Tuning the volume per atom of InP (zinc blende) by share of In replaced by Al

The aim was to find the share of In replaced by Al at which the volume per atom of InP (zinc blende) reached 25.74 Å³, within 0.30 Å³. This was done with PBE+D4 calculations in VASP. Only the settings 0, 25, 50, 75 and 100 % were available for the runs.

Starting at 25 %, the first result was 24.05 Å³. Too low a value had been obtained, and with only one run the direction was unclear. At 50 %, the second run gave 22.68 Å³. The last step had gone the wrong way, so the next run was made on the other side, at 0 %. It gave 25.55 Å³. That value was close enough to 25.74 Å³, and no further runs were made. In total the search took three runs.